### Biaxial strain in the (010) plane and the band gap of CdSnO3 (C2/m)

Using HSE06@PBE in GPAW, I searched for the biaxial strain in the (010) plane at which CdSnO3 (C2/m) has a band gap of 2.045 eV, within 0.010 eV. Before the calculations, the crystal structures had been relaxed with PBEsol. Only the settings -1, 0, +1 and +2 % are open to calculation here.

A first calculation at +2 % gives 1.863 eV. My first run used a setting at one end of the range, and its value came out too low. That leaves only the settings on one side, so I ran +1 % next. It gives 1.963 eV. Taking the last two runs and joining them by a straight line gives about +0.2 % for the target. Running 0 %, the closest available, gives 2.042 eV. That result lies close enough to the target of 2.045 eV, and the search stops after three runs.